Crystals of space group Cm with a desired minimum direct gap

GLLB-SC calculations in GPAW 26.7.0, one candidate at a time, are used to find which of 12 crystals of space group Cm reaches a minimum direct gap of 5.1 eV within 0.1 eV. Geometries come from an earlier relaxation with r2SCAN.

The table gives the known mean atomic mass of every candidate.

| candidate | mean atomic mass (u) |
|---|---|
| MgZn2Te3 | 89.6 |
| B2SbAs | 54.6 |
| Ge4SnTe5 | 104.7 |
| Ge2SnS3 | 60.0 |
| Ge2Sb2Te3S2 | 92.9 |
| Sn4Pb2Se5S | 109.7 |
| MgCd5S6 | 64.9 |
| Li2AsPS6 | 31.2 |
| Sc2Al3BN6 | 22.1 |
| Ge2Bi2Se5 | 106.5 |
| GaAlAs2 | 61.6 |
| Cd2TeS | 96.1 |

Earlier results for crystals of space group Cm show that a higher mean atomic mass mostly goes with a smaller minimum direct gap, which guides the choice.

B2SbAs is tried first, with a minimum direct gap of 0.9 eV.

Too low. A lower mean atomic mass is needed, so Sc2Al3BN6 (mean atomic mass 22.1 u) is calculated, giving 5.1 eV.

With this result, the crystal matching 5.1 eV is found.